Searching crystals of space group Cm that contain selenium for a target Young's modulus

Our goal is a Young's modulus of 38.8 GPa, within 0.6 GPa, among 10 crystals of space group Cm that contain selenium. We run SevenNet-0 in SevenNet on one candidate at a time.

Here are the volumes per atom of the candidates, all from earlier calculations.

```
candidate      volume per atom (Å³)
MgCd4Se2S3                    21.53
K2Na5AgSe4                    27.19
Ge3SnTe3Se                    28.64
MgCd4HgSeS5                   26.50
In2Se2S                       30.37
Cd3Hg3Se2S4                   27.90
Zr2Sn2Te3SeS4                 28.27
KNaAg2Se2                     27.99
ZnGaAgSe3                     25.16
Ge6TeSe5                      25.27
```

The choice is guided by what earlier results show for crystals of space group Cm that contain selenium: where the volume per atom is larger, the Young's modulus is mostly lower.

1. Our first candidate, KNaAg2Se2, gives a Young's modulus of 16.9 GPa.
2. That is too low, so we move to a crystal with a smaller volume per atom: ZnGaAgSe3, at 25.16 Å³. It gives 39.2 GPa.

This is the one we were looking for, found after two runs.